## Selection by maximum zone-centre phonon frequency without LO shift among crystals of space group I4/mcm

Among 12 crystals of space group I4/mcm, one with a maximum zone-centre phonon frequency without LO shift of 195.73 cm⁻¹, within 8.00 cm⁻¹, is sought. Candidates are calculated one at a time with r2SCAN in the unnamed code.

Earlier calculations give the following values of mean nearest-neighbour distance for the candidates:

```
candidate  mean nearest-neighbour distance (Å)
YAlO3                                   1.9641
In2Ni                                   2.7067
Ti2Ni                                   2.5260
InAgS2                                  2.6408
Th2Ag                                   3.1186
CuAg2                                   2.5756
KInTe2                                  3.0481
NaInTe2                                 3.0105
Th2Ge                                   3.1261
MgSb2                                   2.9211
GaInTe2                                 2.8369
Th2Sn                                   3.2590
```

Among crystals of space group I4/mcm, those with a larger mean nearest-neighbour distance have mostly had a lower maximum zone-centre phonon frequency without LO shift in earlier results, and the choice of candidates follows this.

First candidate: Th2Ag, giving 148.97 cm⁻¹.

The result is too low, so NaInTe2 follows, with a smaller mean nearest-neighbour distance of 3.0105 Å. It yields 191.18 cm⁻¹.

The result is within the tolerance, and this crystal is the one sought.